## Pressure needed for a given lattice parameter a in Mg2SeS (P3m1)

This entry records a search for the pressure at which Mg2SeS (P3m1) attains a lattice parameter a of 4.16 Å to within 0.01 Å, using BLYP in SIESTA 5.4.2. For this question the available runs cover 0, 2, 4 and 6 GPa only.

A first calculation at 4 GPa returns 4.12 Å.

Given that pressure usually shortens the lattice parameters, a result that is too low calls for a move toward 0 GPa. The run there gives 4.22 Å.

A linear estimate from the last two results puts the target near 2.4 GPa, so the next run is at 2 GPa, the closest setting available, and gives 4.16 Å.

This meets the target of 4.16 Å within the tolerance, and the search is complete.